The question is this. Which of 12 crystals that contain arsenic has an effective hole mass of 0.345 mₑ, within 0.010 mₑ? The effective hole mass is calculated for one candidate at a time, with PBE+D4 in CP2K 2026.2. We begin with known results. Earlier calculations provide the band gap of each candidate, as listed below.

| candidate | structure | band gap (eV) |
|---|---|---|
| Al3SbAs2 | I-4m2 | 1.20 |
| Al2SbAs | P3m1 | 0.34 |
| Al3GaSb2AsP | Pm | 0.34 |
| In5AsP4 | I-4m2 | 0.33 |
| Al3SbAs2 | Cm | 0.77 |
| Al4SbAs2P | Pmm2 | 0.71 |
| Al3AsP2 | I-4m2 | 1.53 |
| Al6Sb2As3P | Cm | 1.21 |
| AlGa2SbAs2 | Imm2 | 0.44 |
| Al4Sb2AsP | Pm | 0.65 |
| SrZnAsF | P4/nmm | 0.72 |
| Al3InSb2As2 | Amm2 | 0.36 |

Earlier results suggest a rule that holds for crystals that contain arsenic. Where the band gap is larger, the effective hole mass is mostly larger as well. We follow this rule in choosing candidates.

A first calculation, for Al4Sb2AsP, gives an effective hole mass of 0.326 mₑ. Too low. We move to a larger band gap and select SrZnAsF, with 0.72 eV. There the value is 0.348 mₑ. With this result the target is met. The search ends here.